This section asks which of 9 crystals that contain oxygen reaches a density of 5.77 g/cm³, to within 0.09 g/cm³. Candidates are calculated one by one with LDA in CP2K 2026.2. The following table lists the mean atomic mass, which is known for every candidate.

```
candidate	structure	mean atomic mass (u)
MgZnCd2O4	R3m	47
Zn5CdS2O4	P3m1	47
AlBiO3	I4/mcm	57
AlGaIn2O6	R3	42
KBi4IO6	P6/mmm	91
Ag2BiSbO6	R3	64
NaBiO3	C2/m	56
CaMg2Hg3O6	C2/m	66
TiGe3O6	P4/mmm	36
```

Earlier results for crystals that contain oxygen show that those with a higher mean atomic mass mostly have a higher density. This guides the choice of candidates.

The first candidate is Ag2BiSbO6. Its density comes out as 7.87 g/cm³. Since the result is too high, AlGaIn2O6 is chosen next for its lower mean atomic mass of 42 u. It yields 6.57 g/cm³. The result is above the target. The next candidate, TiGe3O6, has a lower mean atomic mass of 36 u and gives 5.68 g/cm³. This value is within the tolerance. The search thus ends after three runs with this crystal.